Task: find the biaxial strain in the (001) plane at which the mean nearest-neighbour distance of Ta2NbSi6 (C222) reaches 2.5868 Å, within 0.0006 Å. Calculations with CHGNet 0.3.0 in the chgnet package. Runs are available only at -1.5, -1, -0.5 and 0 %.

Initial setting −1.5 %, result 2.5931 Å. Result of the first run is above the target. That run already sat at the limit of the range, so the search can only move one way. −1 % gives 2.5895 Å. Estimate by straight line: −0.63 %. Next run at −0.5 %: 2.5865 Å. That meets the tolerance. No further runs needed.

Run list, in order of execution:

| strain (%) | mean nearest-neighbour distance (Å) |
|---|---|
| −1.5 | 2.5931 |
| −1 | 2.5895 |
| −0.5 | 2.5865 |